Finding the biaxial strain in the (0001) plane at which Mo4Te3Se4S (P3m1) has the density we want

The goal is a density of 6.89 g/cm³ for Mo4Te3Se4S (P3m1), within 0.01 g/cm³. We look for the biaxial strain in the (0001) plane that gives it. The runs use r2SCAN+rVV10 in the unnamed code. The catch is that runs exist for 0, +1, +2 and +3 % and for nothing in between.

First try: 0 %. That gives 6.99 g/cm³.

The value came out too high. What we know is that stretching a crystal usually lowers its density. So +1 % is the sensible next step. It gives 6.89 g/cm³.

That result falls inside the tolerance. The search ends here, with two runs in total.